To find the biaxial strain in the (0001) plane at which TaNbC2 (P-6m2) has a volume per atom of 11.466 Å³, within 0.030 Å³, a series of PBE calculations was run in GPAW. Runs can be performed at -1.5, -0.75, 0, +0.75 and +1.5 %, and at no settings in between.

Starting from 0 %, the first result is 11.594 Å³. At this point the result is too high. It is known that stretching a crystal usually gives it more volume. This points the search toward −0.75 %, where the value is 11.451 Å³. That value is close enough to the target of 11.466 Å³, and no further runs are needed.